Calculations with PBEsol in Quantum ESPRESSO are performed on one candidate at a time to find which of 13 crystals that contain strontium has a heat capacity at 300 K of 18.3 J/(K·mol of atoms), within 0.3 J/(K·mol of atoms). The mean atomic mass is already known for each candidate and is listed in the following table.

```
candidate            mean atomic mass (u)
SrHCl (P4/nmm)                       41.4
SrSe (rock salt)                     83.3
SrZn2N2 (P-3m1)                      49.3
BaSr3S4 (Pm-3m)                      66.1
SrPd2 (cubic Laves)                 100.2
SrAlSiH (P3m1)                       35.9
Ba3Sr (Fm-3m)                       124.9
BaSr2Al3Si3H3 (R3)                   40.1
Sr2ZnN2 (I4/mmm)                     53.7
Ba2SrAl3Ge3H3 (R3)                   55.3
SrSi2 (I4_1/amd)                     47.9
SrH2 (Pnma)                          29.9
SrAl4 (I4/mmm)                       39.1
```

For crystals that contain strontium, it is known from earlier results that the heat capacity at 300 K is mostly higher where the mean atomic mass is higher. This relation served as a guide in the search.

The first crystal examined is SrZn2N2, and its heat capacity at 300 K is 21.8 J/(K·mol of atoms). The result lies above the target. Accordingly, SrH2, whose mean atomic mass of 29.9 u is lower, is calculated next and gives 14.1 J/(K·mol of atoms). A straight-line estimate through the latest two results gives a mean atomic mass of about 40.5 u. Of the candidates not yet calculated, BaSr2Al3Si3H3 lies nearest, at 40.1 u, and yields 18.5 J/(K·mol of atoms). This crystal is therefore the one that was sought, and the search was concluded after three runs.